Which of the films with (11-20) faces has the wanted ionisation energy

Calculations with r2SCAN in the unnamed code are used to find which of 9 films with (11-20) faces reaches an ionisation energy of 4.9 eV, within 0.1 eV. We go through the candidates one by one. Earlier calculations give the band gap of each candidate. The table below lists these values.

| candidate | crystal structure | film | band gap (eV) |
|---|---|---|---|
| MgZn4Te5(11-20) | R3m | 6.5 Å | 2.054 |
| RbPb2AsBr2(11-20) | P-6m2 | 6.4 Å | 0.851 |
| InP(11-20) | wurtzite | 8.4 Å | 1.853 |
| InCdSbS(11-20) | R3m | 8.8 Å | 1.521 |
| Zn2Cd2SeS3(11-20) | R3m | 4.0 Å | 2.672 |
| MgCdSe2(11-20) | R3m | 8.6 Å | 2.482 |
| AlGa2InSb4(11-20) | R3m | 8.8 Å | 0.974 |
| ScInO3(11-20) | R3c | 10.8 Å | 2.605 |
| MgZnO2(11-20) | P3m1 | 8.2 Å | 2.639 |

In earlier results for films with (11-20) faces, crystals with a larger band gap mostly show a higher ionisation energy. The choice of candidate follows this trend.

We begin with RbPb2AsBr2(11-20). Its ionisation energy comes out as 4.6 eV.

The value is below the target. We therefore choose AlGa2InSb4(11-20), which has a larger band gap of 0.974 eV, and obtain 4.9 eV.

That value is near enough to the target, and we stop here with this crystal.